### The share of Ga replaced by Al at which Ga3Tl3TeSe5 (Cm) reaches the wanted lattice parameter b

We looked for the share of Ga replaced by Al that brings the lattice parameter b of Ga3Tl3TeSe5 (Cm) to 3.933 Å, with a tolerance of 0.002 Å, using SevenNet-0+D3(BJ) in SevenNet. The runs were limited to 0, 33.3, 66.7 and 100 %, so no other settings were available to us.

The first run, at 33.3 %, gives 3.965 Å. The value is above the target, but from a single run we do not know in which direction to move. A second run at 66.7 % gives 3.940 Å. The last step went the right way but not far enough, so we went on to 100 %. It gives 3.934 Å. That is within the tolerance, so the search stops here.

For reference, the following table collects every run described above in the order they were done.

| share replaced (%) | b (Å) |
|---|---|
| 33.3 | 3.965 |
| 66.7 | 3.940 |
| 100 | 3.934 |